For ScGaB2N4 (P-42m), we want to find the strain along [110] under uniaxial stress at which the effective electron mass comes to 1.087 mₑ, within 0.005 mₑ. We answer this with calculations using PBEsol in VASP 6.6.1. Only the following settings are open to us for calculations: -0.8, 0, +0.8 and +1.6 %. Any answer must come from one of these.

Our first calculation is at 0 %, and the result is 1.123 mₑ.

So far the value is too high. To learn which way to move, we need a second point, and we take it at -0.8 %. The result is 1.152 mₑ.

The last two runs define a straight line, and that line reaches the target near +0.99 %. The closest setting on offer is +0.8 %. It gives 1.089 mₑ.

We have reached 1.087 mₑ within the tolerance, and the search ends here.

For reference, here are all the runs from this example, listed in the order they were made.

| strain (%) | electron mass (mₑ) |
|---|---|
| 0 | 1.123 |
| -0.8 | 1.152 |
| 0.8 | 1.089 |